Here we search 12 films that contain gallium for one with a band gap of 0.8 eV, accepting a deviation of 0.1 eV. The calculations, made one candidate at a time, use r2SCAN in VASP. For each candidate, the mean nearest-neighbour distance is known from earlier calculations and is shown below.

```
candidate,crystal structure,film,mean nearest-neighbour distance (Å)
GaP(110),zinc blende,11.5 Å,2.337
AlGa2In2P5(11-20),R3m,4.0 Å,2.345
Ga3AlAs4(11-20),P3m1,6.0 Å,2.431
Ga2In3P5(100),C2,9.0 Å,2.422
Al2GaN3(11-20),P-3m1,7.3 Å,1.962
GaCuSe2(110),I-42d,5.9 Å,2.362
GaAlN2(11-20),P3m1,7.9 Å,1.860
AlGa2Sb2As(100),Imm2,8.6 Å,2.549
Ga3InAs2P2(010),Cm,8.0 Å,2.385
Ga2InAs3(010),Imm2,12.5 Å,2.471
GaAu(001),Pnma,6.3 Å,2.582
Al2GaInTe3Se(010),Immm,8.8 Å,2.841
```

For films that contain gallium, earlier results suggest a simple rule: where the mean nearest-neighbour distance is larger, the band gap is mostly smaller. We let this rule guide the search.

Our starting candidate is GaAlN2(11-20), whose band gap is found to be 2.5 eV. Because this is too high, the next run is for Ga3AlAs4(11-20), a crystal with a larger mean nearest-neighbour distance (2.431 Å). It yields 1.2 eV. A linear estimate from the last two results suggests a mean nearest-neighbour distance of roughly 2.607 Å. Among those left, GaAu(001) is the nearest, at 2.582 Å. Its result is 0.0 eV. A straight line through the last two results places the target at a mean nearest-neighbour distance of about 2.481 Å. Of the remaining candidates, Ga2InAs3(010) comes nearest, with 2.471 Å, and it gives 1.0 eV. From a straight line through the last two results we estimate a mean nearest-neighbour distance of about 2.493 Å. The best match among the remaining crystals is AlGa2Sb2As(100) (2.549 Å), for which we find 0.7 eV. With this result we have found the crystal we were looking for, and no further candidates need to be examined.